### Search over share of In replaced by Al for a wanted density of In2AsP (R3m)

The share of In replaced by Al at which the density of In2AsP (R3m) reaches 3.11 g/cm³, within 0.10 g/cm³, was determined by calculations with PET-OMat-S+D3(BJ) in UPET 0.3.1. The answer has to be looked for among 0, 25, 50, 75 and 100 %, since runs are possible at these settings only.

First, a run at 25 % was made, giving 4.75 g/cm³. Too high a value was obtained, and one run does not show which way to go. A second run at 75 % gave 3.73 g/cm³. The step brought the value closer, but not close enough, so 100 % was tried next, further in the same direction. It gave 3.09 g/cm³. The tolerance is met by this value, so the search was concluded.